### Films that contain arsenic and the search for a wanted ionisation energy

The task is to find, among 10 films that contain arsenic, a crystal with an ionisation energy of 5.19 eV within 0.03 eV. We use r2SCAN in the unnamed plane-wave code and treat the candidates one by one.

For each candidate, the mean nearest-neighbour distance is already known from previous calculations. The table collects these values.

```json
[
  {"candidate": "In3Sb2As(010)", "crystal structure": "Imm2", "film": "20.7 Å", "mean nearest-neighbour distance (Å)": 2.712},
  {"candidate": "KNa2AsO4(100)", "crystal structure": "I-42m", "film": "8.6 Å", "mean nearest-neighbour distance (Å)": 1.953},
  {"candidate": "CuSiAsS(11-20)", "crystal structure": "R3m", "film": "7.5 Å", "mean nearest-neighbour distance (Å)": 2.212},
  {"candidate": "BAs(110)", "crystal structure": "zinc blende", "film": "15.3 Å", "mean nearest-neighbour distance (Å)": 2.049},
  {"candidate": "ZnSnSbAs(11-20)", "crystal structure": "R3m", "film": "10.6 Å", "mean nearest-neighbour distance (Å)": 2.561},
  {"candidate": "Cd2Ge2As3N(110)", "crystal structure": "–", "film": "8 Å, N at the surface", "mean nearest-neighbour distance (Å)": 2.210},
  {"candidate": "SrMg2As2(10-11)", "crystal structure": "P-3m1", "film": "13.5 Å", "mean nearest-neighbour distance (Å)": 2.748},
  {"candidate": "Ga2InAs3(100)", "crystal structure": "I-4m2", "film": "8.3 Å", "mean nearest-neighbour distance (Å)": 2.474},
  {"candidate": "Ga3AsN2(010)", "crystal structure": "Cmc2_1", "film": "8.9 Å", "mean nearest-neighbour distance (Å)": 1.982},
  {"candidate": "PtSbAs(001)", "crystal structure": "P2_13", "film": "6.2 Å", "mean nearest-neighbour distance (Å)": 2.500}
]
```

The choice of the next candidate follows a trend seen in earlier results for films that contain arsenic: a larger mean nearest-neighbour distance mostly comes with a lower ionisation energy. The first candidate is KNa2AsO4(100), and its ionisation energy comes out as 6.55 eV. We are above the target and move to PtSbAs(001), whose mean nearest-neighbour distance of 2.500 Å is larger. This gives 5.01 eV. A straight line through the last two results puts the target at a mean nearest-neighbour distance of about 2.436 Å. Among the remaining candidates, Ga2InAs3(100) comes nearest (2.474 Å), and it gives 5.10 eV. Since the result falls short of the target, the next candidate has a smaller mean nearest-neighbour distance. We take CuSiAsS(11-20) (2.212 Å) and find 5.35 eV. After four runs, the search ends without a match. The results so far, together with the rule that guides the search, place the wanted crystal at a mean nearest-neighbour distance between 2.212 Å and 2.474 Å, but none of the untried candidates falls in that range. The closest result belongs to Ga2InAs3(100), at 5.10 eV.